# Search over share of Sb replaced by As for a chosen lattice parameter c of InAlSb2 (P-4m2)

Question: at which share of Sb replaced by As does the lattice parameter c of InAlSb2 (P-4m2) reach 5.9395 Å, within 0.0200 Å? I answer it with PBEsol calculations in VASP. My calculations are restricted to 0, 25, 50, 75 and 100 %, so the answer has to come from those runs.

At 75 % the first run gives 5.9863 Å. Too high. With a single run I cannot tell the direction, so I make a second run at 50 %, which gives 6.1128 Å. The last step went the wrong way. At 100 %, on the opposite side, I get 5.8799 Å. I end the search without a match. 5.9395 Å lies between the results for 75 % and 100 %, which are neighbours, yet both miss by more than the tolerance. 75 % comes nearest with 5.9863 Å. Interpolating linearly between them, I would expect 5.9395 Å at about 86 %.